Calculations with PBEsol in GPAW were used to establish the strain along [11-20] under uniaxial stress at which ZnS (wurtzite) attained a mean nearest-neighbour distance of 2.303 Å, with a tolerance of 0.001 Å. The grid of settings comprised -3.6, -2.4, -1.2 and 0 % only.

At 0 %, the initial calculation yielded 2.318 Å. The run so far had given a value that was too high. The next setting, -1.2 %, was taken on the side indicated because stretching a crystal usually moves its atoms apart. It yielded 2.313 Å. From the last two points, a linear estimate put the target at roughly -3.6 %. The closest setting, -3.6 %, was used next and gave 2.303 Å. With 2.303 Å at -3.6 %, the target was reached after three runs.